# GaInAsP (R3m): locating the biaxial strain in the (0001) plane that yields a chosen density

Using PET-OMat-S in UPET 0.3.1, runs on GaInAsP (R3m) are made at several values of biaxial strain in the (0001) plane until the density comes to 4.875 g/cm³, within 0.010 g/cm³. Only the settings -2, -1, 0, +1 and +2 % were available for the calculations.

Starting at -2 %, the calculation yielded 4.947 g/cm³. The present result is too high, and because stretching a crystal usually lowers its density, the appropriate side of the range is clear. The next run, at -1 %, returned 4.872 g/cm³. The result agrees with the target of 4.875 g/cm³ within the tolerance, so no further runs are needed. The search took two runs.